We want the biaxial strain in the (001) plane at which the mean nearest-neighbour distance of Bi5SbTe5Se4 (Cm) reaches 2.942 Å, within 0.001 Å. SevenNet-l3i5+D3(BJ) calculations in SevenNet answer this. Our data set gives results at -2.4, -1.2, 0, +1.2 and +2.4 % only.

We start at 0 %. The result is 2.952 Å. Physics points the way here: stretching a crystal usually moves its atoms apart. With the value too high, we pick −1.2 %. The result is 2.947 Å.

A straight line through the last two runs reaches the target at about −2.4 %. The nearest available setting is −2.4 %. It gives 2.942 Å. This is close enough. We end the search here.

The table below gives the runs in the sequence they were made.

\begin{tabular}{lr}
\hline
strain (\%) & mean nearest-neighbour distance (Å) \\
\hline
0 & 2.952 \\
-1.2 & 2.947 \\
-2.4 & 2.942 \\
\hline
\end{tabular}